The goal is to find the biaxial strain in the (001) plane at which the volume per atom of Zn2SeS (P-4m2) comes to 20.994 Å³, give or take 0.004 Å³. The tool for this is CHGNet 0.3.0+D3(BJ), run in the chgnet package. The calculations could be run only at 0, +0.5, +1 and +1.5 %.

The search begins at 0 %, which gives 20.974 Å³. So far the value is too low. Physics tells us that stretching a crystal usually gives it more volume. That points the search toward +1 %. The run there gives 21.016 Å³. A straight line through the last two runs reaches the target at about +0.48 %. The nearest available setting is +0.5 %, which gives 20.997 Å³. This meets the target closely enough, and the search ends.

The table that follows sums up the runs, from first to last.

| strain (%) | volume per atom (Å³) |
|---|---|
| 0 | 20.974 |
| 1 | 21.016 |
| 0.5 | 20.997 |